## Crystals that contain aluminium: finding a crystal by its density of states near the Fermi level

Here the target is a density of states near the Fermi level of 0.59 states/eV per atom, within 0.02 states/eV per atom. There are 14 crystals that contain aluminium to choose from. We work through them one at a time with r2SCAN+rVV10 in VASP 6.6.1. The structures were relaxed beforehand with PBE. The mean atomic mass is already known for every candidate. It is listed below.

```
candidate   structure  mean atomic mass (u)
AlGa3          I4/mmm                 59.04
AlNiCuPt        F-43m                 86.08
SrZrAl4Pd4       P4mm                 71.25
TiAlAgRu        F-43m                 70.95
AlRu3            Immm                 82.55
AlCo             R-3m                 42.96
AlMo3            Immm                 78.71
MnAlNi       P6_3/mmc                 46.87
AlCu        NiAs type                 45.26
Al2AsN            R3m                 35.72
La2Al2I      P6_3/mmc                 91.74
Al3GaAs2N2       Fmm2                 41.07
AlNiCuAg        F-43m                 64.27
Ti4AlGeC2       P-6m2                 39.39
```

For crystals that contain aluminium, earlier results link mean atomic mass and density of states near the Fermi level. Where the mean atomic mass is higher, the density of states near the Fermi level is mostly higher too. That steers the search.

1. First up is AlMo3, with a result of 0.72 states/eV per atom.
2. Too high. The next candidate should have a lower mean atomic mass. We take AlNiCuAg (64.27 u), which gives 0.42 states/eV per atom.
3. The last two results, joined by a straight line, point to a mean atomic mass of roughly 72.45 u. Next: SrZrAl4Pd4 (71.25 u), result 0.58 states/eV per atom.

This crystal meets the target of 0.59 states/eV per atom. The search is complete.